**Minimum direct gap among crystals of space group P-4m2**

Among 14 crystals of space group P-4m2, one is sought whose minimum direct gap equals 2.3 eV, to within 0.1 eV. Candidates are calculated one after another with r2SCAN, using GPAW 26.7.0. The calculations rest on crystal structures obtained beforehand by relaxation with PBEsol. Each candidate's mean atomic mass has been determined previously and is shown below.

```
candidate,mean atomic mass (u)
ScNbO4,33.64
AlInAs2,72.91
Si3Sn,50.74
LuNbO4,55.31
SiGe3,61.49
HfTiO4,48.39
ZrSnC2,58.49
TiGeO4,30.75
ZrHfSe4,97.60
GaIn2As2P,80.03
ScAlGa2N4,33.43
Cd2SeS,83.96
AlB3P4,22.91
YScN2,40.47
```

The choice of candidates rests on earlier findings for crystals of space group P-4m2, according to which their mean atomic masses and minimum direct gaps mostly vary in opposite directions. The search begins with TiGeO4, for which the calculation gives 2.6 eV. Because this value is above the target, the next calculation concerns YScN2, whose mean atomic mass is higher, at 40.47 u. It returns 2.4 eV. The result matches the target of 2.3 eV, so this crystal is the one sought, found after two runs.